At what pressure does the volume per atom of KInPd (half-Heusler) come to 25.892 Å³, within a tolerance of 0.200 Å³? Calculations with PBE in Quantum ESPRESSO 7.5 are used to find out. For this question the available runs cover 0, 1.5, 3 and 4.5 GPa only.

Starting at 0 GPa, the calculation gives 28.970 Å³.

The value so far is too high, and since pressure lowers the volume per atom, the next setting to try is 1.5 GPa, which gives 27.662 Å³.

A straight line through the last two runs reaches the target at about 3.5 GPa. The nearest available setting is 3 GPa, which gives 26.618 Å³.

Taking a straight line through the previous two runs, the target falls at about 4.0 GPa, and the closest setting that can be used, 4.5 GPa, produces 25.774 Å³.

This meets the target of 25.892 Å³ within the tolerance, and the search is complete.